## Which of the crystals that contain arsenic has the effective electron mass we need

Here is the search for an effective electron mass of 0.382 mₑ, within 0.010 mₑ, among 11 crystals that contain arsenic. The effective electron mass was calculated for one candidate at a time, with PBEsol in VASP 6.6.1. From earlier calculations, the minimum direct gap of each candidate is as follows:

```
candidate             minimum direct gap (eV)
AlGa5As4P2 (Pmm2)                         1.0
Al4AsP3 (Amm2)                            1.3
GaB4As5 (Cm)                              0.6
Al2Ga3Sb3As2 (Cm)                         0.3
AlIn5As3P3 (P3m1)                         0.3
NbAsO4 (Cmmm)                             0.6
Li6AsClO5 (F-43m)                         3.8
Ca6As2Br3Cl3 (P-4m2)                      1.6
B3AsN2 (I-4m2)                            0.8
Al3As2P (P6_3mc)                          1.8
B4SbAs2P (R3m)                            1.4
```

Past results for crystals that contain arsenic show the minimum direct gap and effective electron mass rising together for the most part, with a larger minimum direct gap generally meaning a larger effective electron mass. That shaped the order of the search. Al4AsP3 was calculated first and gave an effective electron mass of 0.302 mₑ. The value falls short, which calls for a larger minimum direct gap. Al3As2P, with 1.8 eV, gave 0.382 mₑ. So this is the crystal in question, and the search ended after two runs.